# Identifying crystals of space group P4/nmm with a target minimum direct gap

From a pool of 10 crystals of space group P4/nmm, one candidate at a time is calculated with HSE06@PBE in GPAW, with the goal of finding a minimum direct gap of 4.5 eV to within 0.2 eV. The geometries used here were obtained from earlier relaxations with LDA. The mean atomic mass, already known for every candidate, is listed below.

```
candidate,mean atomic mass (u)
SrClF,47.4
BaCdPF,74.9
LaClO,63.5
BaCdAsF,85.9
YClO,46.8
CaClF,31.5
LuClO,75.5
BaClF,63.9
BaCdSbF,97.6
KMgSb,61.7
```

Previous results for crystals of space group P4/nmm reveal an inverse correlation: those with a higher mean atomic mass mostly exhibit a smaller minimum direct gap. This informs the order of evaluation.

For the first candidate, BaCdAsF, the calculated minimum direct gap is 1.7 eV. With the value too low, a lower mean atomic mass is sought, and BaClF (63.9 u) is selected. It returns 6.8 eV. Joining the two most recent results with a straight line indicates a mean atomic mass of roughly 73.8 u. BaCdPF, at 74.9 u, is the closest remaining choice and returns 1.9 eV. The search concludes without identifying a suitable crystal. The data gathered so far, together with the search criterion, place the required mean atomic mass in the range 63.9 u to 74.9 u, yet no candidate still awaiting calculation lies in this range. The nearest value, 6.8 eV, belongs to BaClF.